Search over shear strain between [001] and [110] for a set mean nearest-neighbour distance of CsCdF3 (cubic perovskite)

The question is which shear strain between [001] and [110] brings the mean nearest-neighbour distance of CsCdF3 (cubic perovskite) to 2.4571 Å, within 0.0004 Å. Calculations with PBE+D4 in CP2K answer it. Runs are possible only at 0, +1.2, +2.4 and +3.6 %.

At +1.2 %, the first result is 2.4598 Å. The value is too high, and one run gives no direction. So the next run is at +3.6 %. It gives 2.4545 Å.

The linear estimate from the last two runs is about +2.4 %. The closest setting on offer is +2.4 %. The result is 2.4571 Å. This is within the tolerance. The search ends.